Finding the pressure that sets the band gap of Ga3AlAs4 (P3m1)

We ask at which pressure the band gap of Ga3AlAs4 (P3m1) reaches 1.39 eV, within 0.02 eV. HSEsol calculations in VASP 6.6.1 answer this. Before these calculations, all structures had been relaxed with PBE. Calculations are available only at 0, 1, 2, 3 and 4 GPa.

A first run at 0 GPa yields 1.12 eV. The search began at an end of the available settings. That result falls short of the target. The next candidate is 2 GPa, on the only side left. It yields 1.32 eV. Drawing a straight line through the last two results points to about 2.7 GPa. At the nearest setting, 3 GPa, the result is 1.40 eV. This value is close enough to 1.39 eV. The search is complete after three runs.